The task is to find, among 13 films that contain strontium, a crystal with an ionisation energy of 9.687 eV, to within 0.100 eV, calculating one candidate at a time with HSE06 in the unnamed plane-wave code.

Here is the band gap for each candidate, taken from earlier calculations:

| candidate | crystal structure | film | band gap (eV) |
|---|---|---|---|
| Sr2ZnCu2S2O2(100) | I4/mmm | 6.0 Å | 1.6 |
| SrGeF6(110) | Fm-3m | 11.9 Å | 7.1 |
| SrCoGe2O6(001) | C2/c | 5.3 Å | 3.8 |
| SrNiO3(10-10) | P6_3mc | 9.3 Å | 3.2 |
| SrN6(010) | Fddd | 5.7 Å | 5.2 |
| Sr2ZnBiP(010) | P2_1/m | 4.5 Å | 1.6 |
| SrCu2SiS4(100) | I-42m | 15.3 Å | 2.5 |
| SrAlGaS4(100) | P4/nbm | 11.0 Å | 4.0 |
| SrO2(100) | Cmcm | 7.7 Å | 3.9 |
| SrZnO2(010) | Pnma | 8.3 Å | 3.0 |
| Sr2SnO4(110) | Cmce | 10.4 Å | 3.8 |
| Sr3SiO(100) | Pnma | 3.5 Å | 0.4 |
| Sr2MgSb2(100) | Cmc2_1 | 7.1 Å | 0.8 |

For films that contain strontium, earlier results show that the band gap and the ionisation energy mostly rise together, with a larger band gap going along with a higher ionisation energy, and that guides the search. Beginning with Sr3SiO(100), we get an ionisation energy of 2.650 eV. Since that is too low, SrGeF6(110), with a larger band gap of 7.1 eV, is next. Result: 9.743 eV. So the search stops here, since this crystal is the one we were after, found after two runs.